The strain along [11-20] under uniaxial stress at which MgCdTe2 (P3m1) reaches a given density

At what strain along [11-20] under uniaxial stress does the density of MgCdTe2 (P3m1) come to 4.938 g/cm³, within 0.004 g/cm³? This is answered by calculations with LDA, carried out in VASP 6.6.1. The settings covered by the runs are -3, -1.5, 0, +1.5 and +3 %. No other settings can be checked with this data.

The search starts at 0 %, where the result is 4.956 g/cm³. So far the value is too high. It is known that stretching a crystal usually lowers its density. This points to +3 % as the next setting, and the run there gives 4.919 g/cm³. Following a straight line through the two most recent runs, the target would be met at roughly +1.5 %. At +1.5 %, the nearest setting, the result is 4.936 g/cm³. This is within the tolerance, and the search ends after three runs.